Calculations with PBE in VASP were used to find the biaxial strain in the (100) plane at which Cd4HgTe3S2 (Cm) attains an in-plane stress of -0.878 GPa, within 0.100 GPa. Only the values -2, -1, +1 and +2 % can be sampled in the calculations.

At -1 %, the first calculation yielded -0.619 GPa. The result up to this point was too high. This, together with the fact that more stretching needs more tensile stress, led to -2 % being calculated next, and -1.247 GPa was obtained. Between -2 % and -1 %, two neighbouring settings, the target of -0.878 GPa is passed, but neither result lies within the tolerance. The nearer one belongs to -1 % and amounts to -0.619 GPa. On a straight line between the two, the target would be reached at about -1.4 %.